Our task is to find, among 12 films with (11-20) faces, a crystal with an ionisation energy of 5.782 eV, within 0.050 eV. Each candidate gets its own PBEsol calculation in VASP. Earlier calculations already give the band gap of each candidate, so we list them here.

| candidate | crystal structure | film | band gap (eV) |
|---|---|---|---|
| AlIn2Sb3(11-20) | P3m1 | 4.5 Å | 1.17 |
| GaCuO2(11-20) | P6_3/mmc | 4.5 Å | 0.67 |
| AlCuTe2(11-20) | R-3m | 4.0 Å | 1.79 |
| AlGa3AsP3(11-20) | R3m | 3.9 Å | 1.78 |
| SiGe2Sn3(11-20) | P3m1 | 4.3 Å, H-capped | 1.61 |
| Ga2BiAs(11-20) | R3m | 4.2 Å | 1.04 |
| GaBiO3(11-20) | R3c | 8.3 Å | 2.30 |
| Pb5Te2Se2S(11-20) | R3m | 6.6 Å | 0.52 |
| SiGe2Pb(11-20) | R3m | 4.2 Å | 0.28 |
| Cd5Te4Se(11-20) | R3m | 9.1 Å | 1.36 |
| ZnBe3Se2S2(11-20) | R3m | 9.0 Å | 1.92 |
| ZnAlPS(11-20) | R3m | 9.6 Å | 1.68 |

Among films with (11-20) faces, a larger band gap mostly goes with a higher ionisation energy, judging by earlier results. That guides our choice here. Our first calculation, for AlCuTe2(11-20), gives an ionisation energy of 5.239 eV. That is too low, so we pick a crystal with a larger band gap: GaBiO3(11-20), at 2.30 eV, which gives 6.465 eV. A straight line through the last two results aims at a band gap near 2.02 eV. So we run ZnBe3Se2S2(11-20), whose band gap of 1.92 eV is the closest left, and get 5.754 eV. This crystal meets 5.782 eV, and we need to look no further.